For Ta2NbVN4 (P3m1), the pressure is sought at which the change in volume per atom equals -1.23 % to within 0.09 %. Each run uses r2SCAN in the unnamed code. Calculations are available only at 1.5, 3, 4.5 and 6 GPa.

At 1.5 GPa, the first run yields -0.61 %. Settings on only one side remain after the first run, at an extreme setting, returned a value that is too high. Running 3 GPa next gives -1.20 %. The target value -1.23 % is reached within the tolerance, which ends the search.